Which of the crystals that contain aluminium reaches the wanted effective electron mass?

This page follows a search among 13 crystals that contain aluminium for an effective electron mass of 0.980 mₑ, within 0.070 mₑ. Each candidate gets its own PBE calculation in VASP 6.6.1. The crystal structures used here are relaxed beforehand with PBEsol. For each candidate, we already know the band gap from previous calculations. The table collects these values.

```
candidate    structure  band gap (eV)
ScAlBi2O6       P4/mmm           0.92
Al2Ga3Sb3P2       Imm2           0.39
AlInS3             R-3           1.55
Sc3AlGaN5           Cm           0.65
ScAlN2             R3m           3.03
ScAlO3              R3           4.45
AlInO3             R3c           2.52
HfAl2PbO6        I-42m           2.41
Sc2AlN3          P-3m1           0.36
LaYAl2O6         I-42m           3.70
Al2Ga2Sb3As         Cm           0.39
Al2GaBN4         I-42m           3.10
AlInCu2O4         C2/m           1.00
```

We choose candidates using a trend from earlier results for crystals that contain aluminium: where the band gap is larger, the effective electron mass is mostly larger. We start with Al2Ga2Sb3As, which gives 0.055 mₑ. This is too low, so we move to a crystal with a larger band gap: AlInS3, with 1.55 eV. It gives 0.143 mₑ. We need a higher result, so we take ScAlN2, with a larger band gap of 3.03 eV. The calculation gives 1.846 mₑ. A straight line through the last two results puts the target at a band gap of about 2.28 eV. Of the crystals left, HfAl2PbO6 comes nearest, with 2.41 eV. It gives 1.010 mₑ. That makes this crystal the one we want, and we stop here.